Looking through films that contain cadmium for a target value of ionisation energy

Question: which of 11 films that contain cadmium has an ionisation energy of 6.01 eV, within 0.02 eV? The ionisation energy is calculated for one candidate at a time, with LDA in CP2K.

Each candidate already has a calculated mean nearest-neighbour distance. These are:

```
candidate,crystal structure,film,mean nearest-neighbour distance (Å)
ZnCdTe2(11-20),P3m1,6.6 Å,2.62
Cd2SeS(11-20),P3m1,6.3 Å,2.49
Cd2TeSe(11-20),R3m,8.9 Å,2.63
CdS(10-10),NiAs type,6.6 Å,2.65
Zn3Cd2Se2S3(11-20),R3m,3.9 Å,2.30
CdSe(110),zinc blende,10.8 Å,2.58
CdAs(010),Pbca,7.8 Å,2.54
ZnCdSe2(010),Pmc2_1,21.6 Å,2.47
Zn5Cd3Sn2O10(11-20),–,"8 Å, Sn at the surface",1.97
ZnCdO2(11-20),–,"8 Å, Cd at the surface",1.97
CdGeO3(11-20),R-3c,7.9 Å,1.91
```

Among films that contain cadmium, a larger mean nearest-neighbour distance mostly goes with a lower ionisation energy, according to earlier results. The choice follows this. Beginning with CdGeO3(11-20) gives 6.87 eV. The result is above target. Next comes Cd2SeS(11-20), whose mean nearest-neighbour distance is larger at 2.49 Å, and it gives 6.05 eV. Drawing a straight line through the two latest points gives a mean nearest-neighbour distance of roughly 2.52 Å. CdAs(010), with 2.54 Å, is nearest and yields 4.70 eV. After three runs, still no crystal found. Target: 6.01 eV. Going by the results and the search rule, the mean nearest-neighbour distance of the wanted crystal should lie between 2.49 Å and 2.54 Å. None of the remaining candidates lies there. The nearest result was that of Cd2SeS(11-20), 6.05 eV.